The density of HfTiN2 (C2/m) is to be brought to 9.63 g/cm³ (tolerance 0.01 g/cm³) by varying the biaxial strain in the (001) plane. Each run uses MACE-MPA-0 in MACE. Runs can be set up at 0, +0.8, +1.6 and +2.4 %. Intermediate settings are not possible.

At 0 % the first run gives 9.82 g/cm³.

The value is too high. Stretching a crystal usually lowers its density, so the search moves to +1.6 %, which gives 9.63 g/cm³. That meets the target 9.63 g/cm³ within tolerance. Search stopped after two runs.